This section describes a search over 11 crystals that contain lithium. The target is a Young's modulus of 65.08 GPa, with a tolerance of 5.00 GPa, and each Young's modulus is computed with LDA in VASP, one candidate at a time. We start from results that are already available. Earlier calculations give the following values of volume per atom for the candidates.

| candidate | structure | volume per atom (Å³) |
|---|---|---|
| LiGa2Ir | Heusler | 13.29 |
| Li2PdSb | F-43m | 15.16 |
| LiAg | CsCl type | 14.21 |
| Li2TaNbN4 | C2/m | 9.98 |
| LiZnP | half-Heusler | 14.72 |
| LiFe3 | Cu3Au type | 10.12 |
| LiAlAg2 | Heusler | 14.66 |
| LiAgS | Cmcm | 17.07 |
| LiInTeO | Pmm2 | 20.06 |
| Li5AlTeN2 | P4/mmm | 14.37 |
| NaLi3H4 | Pm-3m | 9.11 |

In crystals that contain lithium, as earlier results show, the Young's modulus mostly decreases as the volume per atom becomes larger. This served as our guide in the search.

We start with Li2TaNbN4, which gives 261.60 GPa. The result is above the target. We therefore pick LiAgS, whose volume per atom is larger at 17.07 Å³, and obtain 25.55 GPa. The next candidate is chosen with a straight line through the last two results, which meets the target at a volume per atom of about 15.88 Å³. This is closest to Li2PdSb (15.16 Å³), which gives 88.72 GPa. The search is stopped at this point. Taken together, the results and the search rule place the volume per atom of the wanted crystal between 15.16 Å³ and 17.07 Å³, with 65.08 GPa as the aim. No untried candidate has a volume per atom inside that interval. The nearest value we obtained was 88.72 GPa, for Li2PdSb.